## BeTe (zinc blende): finding the pressure that gives the wanted entropy at 298 K

This search looks for the pressure giving BeTe (zinc blende) an entropy at 298 K of 26.2 J/(K·mol of atoms), with a tolerance of 0.1 J/(K·mol of atoms). Each run is a PET-OMAD-S calculation in UPET. We can run at 0, 2, 4 and 6 GPa and at no other settings.

First run at 6 GPa: 25.4 J/(K·mol of atoms). Value too low on the first run, at the limit of the range. With only one side left to try, 4 GPa is the obvious next step. It returns 25.7 J/(K·mol of atoms). On a straight line through the last two results, the target would lie at about 0.7 GPa. The nearest setting to hand is 0 GPa. It gives 26.7 J/(K·mol of atoms). Drawing a straight line through the last two points puts the target near 2.0 GPa. We run the nearest available setting, 2 GPa, and get 26.2 J/(K·mol of atoms). That is near enough to 26.2 J/(K·mol of atoms). Search finished after four runs.